### Searching point defects in crystals that contain silicon for a specified maximum atomic orbital moment

The aim is to identify, among 8 point defects in crystals that contain silicon, a crystal whose maximum atomic orbital moment is 0.004 μB within 0.001 μB. Candidates are calculated sequentially with r2SCAN+SOC, using VASP. Structural relaxation preceded the calculations and was carried out with r2SCAN.

The maximum atomic spin moment of each candidate is known from earlier calculations and is listed below.

\begin{tabular}{lrrr}
\hline
candidate & crystal structure & defect & max. spin moment of an atom (μB) \\
\hline
SiC & wurtzite & V-doped, cell of 36 atoms & 0.983 \\
SiS2 & I-42d & Ni-doped, cell of 24 atoms & 0.964 \\
MgSiN2 & Pna2\_1 & V-doped, cell of 32 atoms & 0.953 \\
SiO2 & I-42d & 25\% Li & 0.624 \\
CoSi & CsCl type & 12.5\% Zn & 0.764 \\
Mg2SiO4 & Cmc2\_1 & B-doped, cell of 42 atoms & 0.538 \\
Fe11Si5 & Pm-3m & 20\% Sb & 2.830 \\
WSi2 & I4/mmm & Fe-doped, cell of 27 atoms & 1.932 \\
\hline
\end{tabular}

The selection relies on a trend seen in earlier results for point defects in crystals that contain silicon: a larger maximum atomic spin moment mostly accompanies a larger maximum atomic orbital moment. The first candidate is Fe-doped WSi2, with a calculated maximum atomic orbital moment of 0.033 μB. This is above the target, so a crystal with a smaller maximum atomic spin moment is taken next: B-doped Mg2SiO4, with a maximum atomic spin moment of 0.538 μB. It gives 0.002 μB. Joining the two latest results by a straight line gives a maximum atomic spin moment of roughly 0.628 μB for the target. Among those left, SiO2 with 25% Li, with 0.624 μB, lies nearest. Its result is 0.003 μB. The value is within the tolerance of the target, so this is the crystal that was looked for, and three runs were needed.